### Biaxial strain in the (0001) plane needed to reach a target mean nearest-neighbour distance in Zn5CdO6 (P3m1)

At which biaxial strain in the (0001) plane does the mean nearest-neighbour distance of Zn5CdO6 (P3m1) reach 2.013 Å, within 0.001 Å? This is answered here by calculations with MACE-MPA-0 in MACE. The runs were limited to -1, -0.5, 0, +0.5 and +1 %, and any answer has to be chosen from among these settings.

The search starts at 0 %, and the value there is 2.016 Å.

Because stretching a crystal usually moves its atoms apart, a result that is too high tells us which side to search on. The next run uses -1 % and gives 2.010 Å.

Drawing a straight line through the last two points gives about -0.50 % for the target. The nearest setting we can use is -0.5 %. It gives 2.013 Å.

Since this lies within the tolerance, the search is finished.